Among 13 crystals of space group Cm, we calculate the formation energy of one candidate at a time with rVV10 in VASP 6.6.1, looking for one within 0.04 eV/atom of -0.41 eV/atom.

The table below gives the mean atomic mass, which is known for all candidates:

\begin{tabular}{lr}
\hline
candidate & mean atomic mass (u) \\
\hline
Al2B4PN5 & 16.5 \\
Ga4Te5Se & 99.6 \\
GeSnSb4Te8 & 121.4 \\
Ge6Sn2TeSe6S & 81.7 \\
Cd3Sn3Te3SeS2 & 101.6 \\
Al2B4AsN5 & 20.2 \\
Sc4Te5Se & 89.7 \\
ScBiSb2Te6 & 126.3 \\
ZnSiSe3 & 66.1 \\
Al2B4SbN5 & 24.1 \\
GeSnSb4Te4Se4 & 107.5 \\
Ge3Sn5O8 & 58.7 \\
Ge7SnTe8 & 103.0 \\
\hline
\end{tabular}

Previous results give us a rule of thumb for crystals of space group Cm. When their mean atomic mass is higher, their formation energy is mostly higher too, and this guides the choice.

The first candidate is Al2B4AsN5, with a formation energy of -0.79 eV/atom.

The value lies below the target. A crystal with a higher mean atomic mass should help, so Ge3Sn5O8 (58.7 u) is next, giving -1.37 eV/atom.

The result for Ge3Sn5O8 moved away from the target, against the rule of thumb, so the mean atomic mass is not all that counts. The search goes on. Since the value falls short, we look for a higher mean atomic mass and choose ScBiSb2Te6, with 126.3 u. Its result is -0.40 eV/atom.

That settles it: this crystal is the one we were after.